Screening crystals that contain barium by their elastic constant C44

This section shows how to search a set of 12 crystals that contain barium for an elastic constant C44 of 28.01 GPa, within 4.00 GPa. The elastic constant C44 of each candidate is calculated in turn with PBEsol in VASP 6.6.1. Before we begin, it is helpful to see the volume per atom of each candidate. The values in the table come from earlier calculations.

| candidate | volume per atom (Å³) |
|---|---|
| BaNi2AsP (I4mm) | 18.65 |
| Ba2TaAlO6 (P4/mmm) | 12.83 |
| Ba3ZrTi2O9 (P-3m1) | 13.29 |
| BaNaAs (P-6m2) | 30.19 |
| BaPbBi2 (P4/mmm) | 32.31 |
| Ba2ZrNbO6 (P4/mmm) | 14.16 |
| BaCaLi2Sb2 (P-3m1) | 27.00 |
| BaMoP2O8 (P-3m1) | 14.50 |
| BaAgBi (P6_3/mmc) | 31.92 |
| Ba3GeSe4 (Pm-3m) | 32.88 |
| Ba3HfSn2O9 (P-3m1) | 14.19 |
| BaZr2PbO6 (P4/mmm) | 14.43 |

To choose among the candidates, we can draw on earlier results for crystals that contain barium. In these, crystals with a larger volume per atom mostly have a lower elastic constant C44.

Our starting candidate is Ba2TaAlO6, whose elastic constant C44 is found to be 124.03 GPa.

Since the value is too high, the next candidate should have a larger volume per atom. We take Ba3GeSe4 (32.88 Å³) and find 13.48 GPa.

A linear estimate from the last two results suggests a volume per atom of roughly 30.24 Å³. Among those left, BaNaAs is the nearest, at 30.19 Å³. Its result is 7.07 GPa.

Against our expectation, BaNaAs takes us further from the target. Evidently the volume per atom does not determine the result on its own. We are below the target, so we look for a smaller volume per atom. The choice falls on BaCaLi2Sb2, with 27.00 Å³, which gives 30.14 GPa.

This is the crystal we were looking for, and the search ends here after four runs.